### Matching a required maximum atomic spin moment within crystals that contain iron

Among 10 crystals that contain iron, one with a maximum atomic spin moment of 3.102 μB, within 0.020 μB, is sought. Calculations use LDA in SIESTA 5.4.2, one candidate per run. Structural relaxation was done separately, with r2SCAN, prior to these calculations. Candidate densities of states near the Fermi level from earlier calculations are tabulated below.

```
candidate    structure  DOS within 0.2 eV of the Fermi level (states/eV per atom)
FeNiPt2         P4/mmm                                                       0.96
MnFeCo2Ni4        Pmm2                                                       1.10
Mg2FeBr6         Fm-3m                                                       0.82
FeCo3Ni            R3m                                                       1.24
MnFe3       Cu3Au type                                                       1.73
FeCo4Ni4        I4/mmm                                                       1.07
FeNi6Pd         P4/mmm                                                       1.20
Fe2O3             R-3c                                                       1.32
SrHfFe2O6          R32                                                       0.61
Sr2TaFeO6       P4/mmm                                                       0.27
```

Earlier results for crystals that contain iron show that a higher density of states near the Fermi level mostly goes with a smaller maximum atomic spin moment. This guides the choice among crystals that contain iron.

Starting with SrHfFe2O6, the calculated maximum atomic spin moment is 2.974 μB.

To raise the value, a crystal with a lower density of states near the Fermi level is taken: Sr2TaFeO6, at 0.27 states/eV per atom. Its result is 3.112 μB.

The target of 3.102 μB is met by this crystal, and the search stops here.